Which of 11 crystals of three elements has a mean nearest-neighbour distance of 2.91 Å, within 0.04 Å? Candidates are calculated one by one, using PBEsol in GPAW 26.7.0.

Known values of mean atomic mass for the candidates are as follows.

```
candidate          mean atomic mass (u)
MoPN3 (Amm2)                       33.8
BaSeS3 (P2_1/m)                    62.5
K4SnP2 (R-3m)                      48.1
Fe2AsBr (P-6m2)                    66.6
Nb2O2F3 (C2/c)                     39.3
W4Si5Ge3 (Cm)                      91.1
CoSbS (P2_13)                      70.9
Nb6ZnNi (Pm-3)                     85.2
Si9Ge2C (P3m1)                     34.2
In2SbAs (P-6m2)                   106.6
Ta3NbAl12 (Im-3m)                  60.0
```

Earlier results for crystals of three elements show that those with a higher mean atomic mass mostly have a larger mean nearest-neighbour distance. This guides the choice of candidates. Ta3NbAl12 was calculated first and gives 2.81 Å. This is below the target, so a crystal with a higher mean atomic mass was chosen next: Fe2AsBr, whose mean atomic mass is 66.6 u. It gives 2.41 Å. The result for Fe2AsBr moved away from the target, contrary to the rule of thumb, so the mean atomic mass is not the only factor at work. Next comes W4Si5Ge3, chosen for its higher mean atomic mass of 91.1 u because the last result was too low, and it yields 2.61 Å. The value falls short of the target. We therefore moved to In2SbAs, whose mean atomic mass is higher at 106.6 u, and obtained 2.90 Å. This is the crystal sought, and the search ends after four runs.